**Searching crystals of four elements for a chosen density**

Among 11 crystals of four elements, find one with a density of 3.221 g/cm³ to within 0.200 g/cm³. Each candidate needs its own PET-MAD-S 1.6 calculation in UPET 0.3.1. The table below gives the known mean atomic mass of each candidate.

<table>
<tr><th>candidate</th><th>structure</th><th>mean atomic mass (u)</th></tr>
<tr><td>InCuAuSn</td><td>P3m1</td><td>124</td></tr>
<tr><td>MgCd2HgS4</td><td>Amm2</td><td>72</td></tr>
<tr><td>MgZn5Te5S</td><td>P3m1</td><td>85</td></tr>
<tr><td>Al4SbAsP2</td><td>Cm</td><td>46</td></tr>
<tr><td>Zn5HgTe5Se</td><td>P3m1</td><td>104</td></tr>
<tr><td>BaCd2TeC</td><td>P3m1</td><td>100</td></tr>
<tr><td>ZrHfTi2S8</td><td>P422</td><td>52</td></tr>
<tr><td>NaLiGa2Te4</td><td>I-42m</td><td>85</td></tr>
<tr><td>TiTaAlRu</td><td>P4mm</td><td>89</td></tr>
<tr><td>ScGeSbTe4</td><td>I-4m2</td><td>107</td></tr>
<tr><td>Ca2Zn2SeS3</td><td>P3m1</td><td>48</td></tr>
</table>

We use a rule from earlier results for crystals of four elements. A higher mean atomic mass usually comes with a higher density. This guides the choice. First up is ScGeSbTe4, with a result of 5.772 g/cm³. Too high. The next candidate should have a lower mean atomic mass. We take MgCd2HgS4 (72 u), which gives 4.825 g/cm³. A lower mean atomic mass should bring the value down. So we try ZrHfTi2S8, at 52 u. The result is 4.383 g/cm³. This is above the target. Next comes Al4SbAsP2, whose mean atomic mass is lower: 46 u. It gives 3.279 g/cm³. The search ends here. This crystal is the one.